The search seeks, among 8 crystals of space group P6/mmm, one with a mean nearest-neighbour distance of 2.2980 Å to within 0.0300 Å, calculating each candidate in turn with PET-OMat-S+D3(BJ) in UPET.

For each candidate the mean atomic mass is known beforehand:

```
candidate,mean atomic mass (u)
Gd2O3,72
La2O3,65
In2O3,56
Y2O3,45
Cs2Cd3As2Se,104
Sc2O3,28
Cs2Cd3SeN2,89
Cs2Cd3P2Se,93
```

For crystals of space group P6/mmm, earlier results indicate that the mean nearest-neighbour distance mostly rises with the mean atomic mass: a higher mean atomic mass usually means a larger mean nearest-neighbour distance. This informs the selection. The first candidate, Cs2Cd3SeN2, gives a mean nearest-neighbour distance of 2.6174 Å. The value is too high. La2O3 is calculated next, because its mean atomic mass of 65 u is lower. The result is 2.4531 Å. The last two results, joined by a straight line, point to a mean atomic mass near 42 u. Among those left, Y2O3 at 45 u is closest, and it gives 2.2874 Å. This meets the target of 2.2980 Å within the tolerance, so the crystal is the one looked for.